Screening of crystals of space group P3_221 for a given minimum direct gap

We ask which of 8 crystals of space group P3_221 has a minimum direct gap of 2.99 eV, within 0.10 eV. We compute the minimum direct gap for one candidate at a time with PBE+D3(BJ) in VASP.

Previous calculations provide the volume per atom for all candidates. The table below collects them.

| candidate | volume per atom (Å³) |
|---|---|
| GeO2 | 13.88 |
| SiO2 | 12.66 |
| S | 23.82 |
| SnO2 | 16.32 |
| HgO | 16.94 |
| Se | 24.43 |
| HgTe | 30.37 |
| CdSe | 24.20 |

Previous results on crystals of space group P3_221 indicate that the minimum direct gap is mostly smaller where the volume per atom is larger. The search relies on this trend.

We compute SnO2 first and obtain 1.69 eV.

The value lies below the target, so we move to a smaller volume per atom. SiO2 has 12.66 Å³ and gives 6.09 eV.

The last two results define a straight line. It meets the target at a volume per atom of roughly 15.24 Å³. We take GeO2 (13.88 Å³), the nearest candidate left, and obtain 3.05 eV.

This lies within the tolerance, so this crystal is the one looked for.